Our target is a volume per atom of 20.662 Å³ for Mg2ScTa (Pmm2), with a tolerance of 0.030 Å³. The setting we vary is the biaxial strain in the (001) plane, and each run uses PBEsol in VASP. In this workflow the setting can take the values 0, +0.8, +1.6 and +2.4 % and nothing in between.

A first run at 0 % yields 20.117 Å³. The next run uses +0.8 %. It was chosen because the value so far is too low and because stretching a crystal usually gives it more volume. The result is 20.270 Å³.

A linear estimate based on the last two runs points to about +2.85 %. At +2.4 %, the closest setting available, we obtain 20.681 Å³. This meets the target within the tolerance, and the search is complete after three runs.